For SiGe (zinc blende), the aim is to find the pressure at which the band gap comes to 0.912 eV, within 0.007 eV, using GLLB-SC calculations in GPAW 26.7.0. All calculations start from structures relaxed earlier with r2SCAN. Only the settings 0, 1.5, 3, 4.5 and 6 GPa were available for the runs.

With 0 GPa as the first setting, the result is 0.947 eV. A value that is too high at an end of the range leaves just one direction to go. So the search moves to 1.5 GPa. This run gives 0.911 eV. This is within the tolerance, so the search ends here.